**Share of Ga replaced by B as a control on the density of GaAlAs2 (P3m1)**

The question here concerns GaAlAs2 (P3m1): for what share of Ga replaced by B is its density equal to 4.301 g/cm³, within 0.009 g/cm³? I address it with PBEsol, as implemented in VASP 6.6.1. The available data are limited to the settings 0, 33.3, 66.7 and 100 %.

The first run, at 33.3 %, gives 4.472 g/cm³.

Being above the target, this result calls for a second run to establish the direction. At 100 % I obtain 4.301 g/cm³. The result falls within the tolerance, and two runs were enough to reach it.